At which share of In replaced by Ga does the formation energy of In4SbP3 (P-43m) hit -0.166 eV/atom, within 0.007 eV/atom? We find out by running LDA calculations in the unnamed code. The choice is restricted to the settings we can actually run, which are 0, 25, 50, 75 and 100 %.

Our first run is at 75 %. It comes out at -0.229 eV/atom. Since the result is too low and a single run gives no direction, we add a run at 100 %, which gives -0.282 eV/atom. The straight line through the two most recent runs hits the target around 45 %. At 50 %, the nearest available setting, we get -0.190 eV/atom. That moved toward the target but fell short, so we push on to 25 % and get -0.162 eV/atom. The search ends here, since this is within the tolerance. Total: four runs.